Given 12 crystals that contain cobalt, we look for one whose net spin moment per atom equals 0.52 μB within 0.04 μB, calculating candidates one by one with PBEsol in Quantum ESPRESSO. The table lists the density of states near the Fermi level of every candidate, taken from earlier calculations.

```
candidate  structure  DOS within 0.2 eV of the Fermi level (states/eV per atom)
Co5PtSi3        Amm2                                                        1.0
Co5Si3Ge2     P4/mmm                                                        0.6
CoPdPt          P3m1                                                        1.0
Co2Ni5          Immm                                                        1.2
Li2MnCoO4      I-4m2                                                        0.2
Co3Ag           Pmmn                                                        1.1
CoAg            R-3m                                                        1.1
CoCu2      CdI2 type                                                        0.8
CoSi2         P4/mmm                                                        0.6
FeCoNi2         R-3m                                                        1.0
FeCo2NiB2       Fmm2                                                        1.0
CoCu3           Pmm2                                                        0.8
```

In earlier results for crystals that contain cobalt, crystals with a higher density of states near the Fermi level mostly have a larger net spin moment per atom. This rule, which applies to crystals that contain cobalt, directs the search.

1. The first run concerns Co3Ag and gives 1.32 μB.
2. The result exceeds the target. We therefore choose Co5Si3Ge2, whose density of states near the Fermi level is lower (0.6 states/eV per atom), and obtain 0.26 μB.
3. The result falls short of the target. We therefore choose CoCu2, whose density of states near the Fermi level is higher (0.8 states/eV per atom), and obtain 0.51 μB.

The search therefore ends with this crystal.